**Selecting crystals of space group P6_3mc by their minimum direct gap: a worked example**

Which of 12 crystals of space group P6_3mc has a minimum direct gap of 0.8 eV, within 0.1 eV? The minimum direct gap is calculated for one candidate at a time with GLLB-SC in GPAW. The crystal structures were relaxed beforehand with a different method, r2SCAN.

The following table shows each candidate with its known mean atomic mass.

| candidate | mean atomic mass (u) |
|---|---|
| Si2GeC3 | 27 |
| Ga2InN3 | 49 |
| Si2SnC3 | 35 |
| CsTaS3 | 82 |
| Cd4HgSe5 | 105 |
| Ga3InN4 | 48 |
| ZnSe | 72 |
| SnC | 65 |
| Si2PbC3 | 50 |
| Al2BN3 | 18 |
| ZnTe | 96 |
| TiSiC2 | 25 |

The choice is guided by earlier results for crystals of space group P6_3mc. In these, the crystals with a higher mean atomic mass mostly have a smaller minimum direct gap. The first calculation is for SnC and gives 1.2 eV. This is too high, so the next candidate should have a higher mean atomic mass. We take ZnSe, whose mean atomic mass is 72 u. It gives 2.3 eV. Here the rule of thumb fails. The result for ZnSe moved away from the target, so the mean atomic mass is not the whole story. We keep searching. To lower the result, we choose a higher mean atomic mass. The candidate ZnTe (96 u) gives 2.0 eV. The result is above the target. The next choice is a crystal with a higher mean atomic mass: Cd4HgSe5, at 105 u. It gives 0.8 eV. This matches the target of 0.8 eV within the tolerance, so this crystal is the one we are looking for.